Below, the pressure is varied for PtMoS4 (P2/m) until its volume per atom lies within 0.040 Å³ of 18.649 Å³. The calculations were done in CP2K 2026.2 with rev-vdW-DF2. Calculations are available only at the following settings: 0, 0.5, 1 and 2 GPa.

The first run, at 2 GPa, gives 17.914 Å³. The value so far is too low. Since pressure lowers the volume per atom, the next run moves to 0.5 GPa, which gives 18.424 Å³. From a linear estimate based on the last two runs, the target should lie at about -0.16 GPa. Running at 0 GPa, the closest available setting, gives 18.632 Å³. The result lies within the tolerance, and no further runs are needed.